# On the pressure required for a chosen lattice parameter a in LuInCu2 (Heusler)

This search looks for the pressure at which the lattice parameter a of LuInCu2 (Heusler) equals 6.57 Å, with a tolerance of 0.01 Å. The calculations are done with PBE in VASP. No setting other than 0, 5, 10 and 15 GPa is available for a run.

The first run, at 5 GPa, gives 6.46 Å. It is established that pressure usually shortens the lattice parameters. With the value so far too low, the search continues at 0 GPa. The result is 6.57 Å. The target was 6.57 Å. This result is within the tolerance, so no further run is needed.